We want the thickness of a film with (110) faces at which the electron affinity of BN (zinc blende) reaches 4.569 eV, within 0.010 eV, and we find it with LDA calculations in VASP. The structures we start from come out of an earlier relaxation with PBE, not with the method used here. The runs are limited to 5.1, 7.7, 10.3 and 12.8 Å, and nothing in between.

We start at 12.8 Å and get 4.600 eV.

Starting at an end of the range, we get a value that is too high. That leaves one direction to search in. 10.3 Å comes next and gives 4.596 eV.

We're heading the right way and need to go further, so we run 7.7 Å and get 4.572 eV.

That falls inside the tolerance around the target, and we are done after three runs.

The table below lists every run from above, in the order we ran them.

| thickness (Å) | electron affinity (eV) |
|---|---|
| 12.8 | 4.600 |
| 10.3 | 4.596 |
| 7.7 | 4.572 |